The Young's modulus of AlGa4AsP4 (Cm) should come to 107.4 GPa (tolerance 2.0 GPa). The share of Ga replaced by In is varied, and each setting is calculated with PET-OMat-S+D3(BJ) in UPET. Calculations are limited to 0, 25, 50, 75 and 100 %.

The first setting tried is 75 %, which gives 90.3 GPa. Too low so far, and one run does not show which way to go. A second run at 50 % gives 98.2 GPa. The last two runs, joined by a straight line, put the target near 21 %. Next is 25 %, the nearest available, with 108.0 GPa. With 108.0 GPa at 25 %, the search ends.